The runs below seek the strain along [001] under uniaxial stress at which Co2SiO4 (spinel) has a transverse strain of −0.295 %, within 0.060 %. All of them were carried out with PBE in VASP. The settings available for runs are -2, -1, +1 and +2 %, and each run uses exactly one of them.

At +2 %, the starting point, the calculation yields −0.602 %. The value so far was too low, and since a crystal that is stretched in one direction usually shrinks across it, the search moved to −1 %, which gave 0.331 %. Drawing a straight line through the two most recent results puts the target at about +1.0 %. The closest setting that can be used is +1 %, which gives −0.311 %. The result falls within the tolerance around the target −0.295 %, which ended the search after three runs.